The task is to find an elastic constant C44 of 52.5 GPa, within 2.0 GPa, among 14 crystals that contain gallium. Candidates are calculated one at a time using PET-MAD-S 1.6+D3(BJ) in UPET 0.3.1.

The table lists the volume per atom for each candidate, taken from earlier calculations.

```
candidate	volume per atom (Å³)
AlGa2N3 (P3m1)	10.96
Ga4Se3S (P3m1)	23.57
Ga4InAs5 (I-4)	23.48
Ga7InTe3Se5 (P3m1)	27.19
AlGa2As3 (I-4m2)	22.50
Al4GaInAs6 (P3m1)	23.44
AlGa3In3As7 (R3m)	24.84
Ga8Se7S (P3m1)	23.98
AlGa2P3 (I-4m2)	20.04
AlGa4InAs6 (P3m1)	23.40
GaIn3TeSe3 (P3m1)	29.42
GaTlTeSe (P-6m2)	30.50
GaTlGe2Te2 (R3m)	29.61
GaCd2AgS4 (I-42m)	23.02
```

In earlier results for crystals that contain gallium, the volume per atom and the elastic constant C44 mostly moved in opposite directions, with a larger volume per atom matching a lower elastic constant C44. This informs which candidate comes next.

Starting with Ga4Se3S, we obtain 10.4 GPa. Since the value is below the target, we turn to AlGa2P3, with a smaller volume per atom of 20.04 Å³. It returns 64.4 GPa. A linear estimate from the last two results gives a volume per atom of about 20.82 Å³. The closest remaining candidate is AlGa2As3, at 22.50 Å³, which yields 52.8 GPa. That meets the target of 52.5 GPa within the tolerance. The search ends here, after three runs.